## Finding the share of Te replaced by Se that gives HgTe (zinc blende) a chosen volume per atom

This section searches for the share of Te replaced by Se that brings the volume per atom of HgTe (zinc blende) to 32.39 Å³, to within 0.30 Å³, using PET-OMat-S calculations in UPET. Runs are possible at 0, 25, 50, 75 and 100 %, and not at any setting in between.

The search starts at 50 %, with a result of 33.86 Å³.

This lies above the target. To see which way the value moves, a second run is made at 25 %, which gives 35.37 Å³.

Following a straight line through the last two runs, the target lies near 74 %. The next run uses 75 %, the nearest setting, and gives 32.32 Å³.

Since this falls within the tolerance, the search is complete after three runs.